The task was to find the pressure at which the volume per atom of SrGeO3 (cubic perovskite) reached 10.56 Å³, within 0.04 Å³. This was determined with PBEsol calculations in CP2K. Runs were possible only at 0, 5, 10 and 15 GPa.

The first run, at 10 GPa, gave 10.82 Å³.
It was known that pressure lowers the volume per atom. As the current value was too high, the search moved to 15 GPa, which gave 10.57 Å³.
That value lay within the tolerance, and the search was closed.